Search among crystals of space group Imm2 for a crystal with a set mean nearest-neighbour distance

The question addressed is which of 11 crystals of space group Imm2 has a mean nearest-neighbour distance of 2.46 Å, within 0.02 Å. The mean nearest-neighbour distance is calculated one candidate at a time with r2SCAN in the unnamed code.

For all candidates, the mean atomic mass is known in advance. The values are given in the following table.

```
candidate    mean atomic mass (u)
Nb2CN                       52.96
MgCdHgTe3                  120.02
ScNb3Re2                   116.02
Ga2InP3                     57.86
Ag7AuSn                    118.97
Li3CoNi5Ge3                 49.26
Cu2GeTe3                    97.09
YSc2In2N5                   47.85
Hg3TeSeS                   140.07
Al3SbAsP                    51.43
Ga3SbAsP                    72.80
```

In choosing candidates, use is made of earlier results for crystals of space group Imm2, in which a larger mean nearest-neighbour distance was mostly found where the mean atomic mass was higher.

A first calculation was made for Ga2InP3, giving 2.39 Å.

Since the result was too low, Ga3SbAsP was chosen next for its higher mean atomic mass of 72.80 u. A value of 2.46 Å was obtained.

The target of 2.46 Å is met by this crystal, so the search is ended here.